I wanted to find the pressure at which the mean nearest-neighbour distance of Zr2Ti4NbN7 (R-3m) reaches 2.1613 Å, within 0.0020 Å, using PBE calculations in VASP. In this setup, runs are possible only at 0, 3, 6 and 12 GPa.

At 0 GPa, the first result was 2.1785 Å.

At this point the result is too high. I know that pressure usually brings the atoms closer together, so the next setting to try is 6 GPa. It gave 2.1623 Å.

The result lies within the tolerance of the target, so no further runs are needed.